### Matching a target formation energy within crystals that contain niobium

We search among 11 crystals that contain niobium for a crystal with a formation energy of -0.3634 eV/atom, within 0.0900 eV/atom. We calculate the formation energy for one candidate at a time with r2SCAN in VASP. Earlier calculations provide the mean nearest-neighbour distance of each candidate, listed in the following table.

\begin{tabular}{lr}
\hline
candidate & mean nearest-neighbour distance (Å) \\
\hline
Hf3Nb4C3N4 (Cm) & 2.2094 \\
LuNbPb2O6 (P4/mmm) & 2.1776 \\
Hf2TaNb2C5 (C2/m) & 2.2524 \\
NbCo2Pt (P4/mmm) & 2.6316 \\
HfTiNbN3 (I4mm) & 2.1416 \\
NbWC2 (Pmm2) & 2.2113 \\
TiNb3Al2Rh6 (P-3m1) & 2.5625 \\
TiNbO4 (Pmma) & 1.8939 \\
HfNbCN (R3m) & 2.2385 \\
Ta5NbN6 (Cm) & 2.0828 \\
Nb6GaSn (Pm-3) & 2.6366 \\
\hline
\end{tabular}

The choice follows a trend from earlier results: among crystals that contain niobium, a larger mean nearest-neighbour distance mostly comes with a higher formation energy.

The first candidate is Hf3Nb4C3N4, whose formation energy comes out at -1.2959 eV/atom. This is too low, so we turn to a crystal with a larger mean nearest-neighbour distance: TiNb3Al2Rh6, with a mean nearest-neighbour distance of 2.5625 Å, gives -0.6662 eV/atom. A larger mean nearest-neighbour distance should raise the result, so we calculate Nb6GaSn, with 2.6366 Å, and find -0.2138 eV/atom. A straight line through the last two results puts the target at a mean nearest-neighbour distance of about 2.6121 Å. Of the remaining candidates, NbCo2Pt comes closest (2.6316 Å) and gives -0.3086 eV/atom. The value matches the target of -0.3634 eV/atom within the tolerance, so this crystal ends the search after four runs.